# Searching over the biaxial strain in its plane to reach a target mean nearest-neighbour distance for PtSnTe4 (single layer)

Our goal was a mean nearest-neighbour distance of 2.7569 Å, within 0.0010 Å, for PtSnTe4 (single layer). The question was which biaxial strain in its plane gave this, and we found out by calculation with MACE-MPA-0 in MACE. We could only run calculations at 0, +1.2, +2.4 and +3.6 %, so we limited the search to these settings.

At 0 %, the first calculation gave 2.7398 Å. We were too low at this stage. Since stretching a crystal usually moves its atoms apart, we moved to +1.2 %, on the side that should correct this. That run gave 2.7477 Å. We drew a straight line through the last two results. It crossed the target at about +2.6 %, so we ran the nearest available setting, +2.4 %, and got 2.7565 Å. That was close enough, and the search ended here.